**Searching crystals of three elements for a given maximum zone-centre phonon frequency without LO shift**

The target is a maximum zone-centre phonon frequency without LO shift of 649 cm⁻¹, with a tolerance of 20 cm⁻¹, among 10 crystals of three elements. Each candidate is calculated separately with r2SCAN+rVV10 in VASP. Earlier calculations give the bulk modulus for every candidate, listed below.

| candidate | structure | bulk modulus (GPa) |
|---|---|---|
| Al3As2P | I-4m2 | 82.7 |
| Al3AsP2 | P3m1 | 87.3 |
| HfSiC2 | P-4m2 | 181.1 |
| Sc2Te2Se | R-3m | 32.6 |
| MoAsBr | R3m | 51.0 |
| Al3SbAs2 | I-4m2 | 70.6 |
| MoTeS | R3m | 51.1 |
| In3As2P | I-4m2 | 63.3 |
| PtTeSe | P3m1 | 57.8 |
| TiSnSe4 | P3m1 | 34.6 |

In earlier results for crystals of three elements, the bulk modulus and the maximum zone-centre phonon frequency without LO shift mostly rise together. A higher bulk modulus therefore points to a higher maximum zone-centre phonon frequency without LO shift, and that guides the choice. First up is MoAsBr. Its maximum zone-centre phonon frequency without LO shift comes out at 315 cm⁻¹. The last result lies below the target. Going to a higher bulk modulus, the choice is HfSiC2 with 181.1 GPa, giving 775 cm⁻¹. The result is above the target, so I moved to a crystal with a lower bulk modulus, namely Al3As2P at 82.7 GPa. It gives 437 cm⁻¹. To bring the value up, the next candidate has a higher bulk modulus: Al3AsP2 (87.3 GPa). The result is 448 cm⁻¹. The closest we got was 775 cm⁻¹ for HfSiC2. Based on the computed values and the rule the search followed, the bulk modulus we are looking for should lie between 87.3 GPa and 181.1 GPa. There is no untried candidate in that range, so the search stops here.